Problem: at which biaxial strain in the (100) plane does the volume per atom of ZrCu (Cmcm) reach 17.119 Å³, to within 0.030 Å³? This is answered by calculations with PBEsol in GPAW. Only -3, -1.5, 0, +1.5 and +3 % may be used as settings for the runs.

Run 1 at 0 %: 16.914 Å³.
The value so far is too low. Since stretching a crystal usually gives it more volume, the next setting to try is +1.5 %, which gives 17.128 Å³.
This is within the tolerance of the target, so the search ends here.